## Finding the pressure that gives Al2Cu9Ru (P-3m1) the volume per atom we want

Suppose we want the volume per atom of Al2Cu9Ru (P-3m1) to be 11.78 Å³, give or take 0.03 Å³. What pressure is needed? Calculations with r2SCAN, using VASP, will tell us. Only the following settings are available for the runs: 0, 2.5, 5, 7.5 and 10 GPa.

Starting at 7.5 GPa, we obtain 11.62 Å³.

So far the value is too low. Since pressure lowers the volume per atom, the next setting to try is 5 GPa, which gives 11.77 Å³.

That is close enough to the target of 11.78 Å³, and we can stop.